This memo reports a search among 11 crystals of space group C2 for one with a minimum direct gap of 1.89 eV, to within 0.20 eV. Candidates are calculated one after another with LDA using ABINIT. The crystal structures had been relaxed with PBEsol before these calculations.

Known values of mean atomic mass for all candidates are given in the following table.

| candidate | mean atomic mass (u) |
|---|---|
| Li2TaNbO6 | 38.37 |
| Li6HS2Br | 18.67 |
| WSi3O8 | 33.01 |
| Si3CO8 | 18.69 |
| Li6HS2I | 23.37 |
| Si2CO6 | 18.24 |
| Si2SnO6 | 30.10 |
| ZrSi3Ge2N8 | 30.91 |
| TiSi2O6 | 22.23 |
| HfSi3Ge2N8 | 37.15 |
| Si3Ge2SnN8 | 32.88 |

Earlier results for crystals of space group C2 show that those with a higher mean atomic mass mostly have a smaller minimum direct gap. This guides the choice of candidates. TiSi2O6 was calculated first and gives 4.36 eV. With the result too high, the search moves to WSi3O8, whose mean atomic mass is 33.01 u, a higher value. It yields 1.28 eV. Drawing a straight line through the last two points places the target near a mean atomic mass of 30.88 u. ZrSi3Ge2N8 (30.91 u) is nearest among those left and gives 1.86 eV. This is the crystal the search was looking for, so it ends here.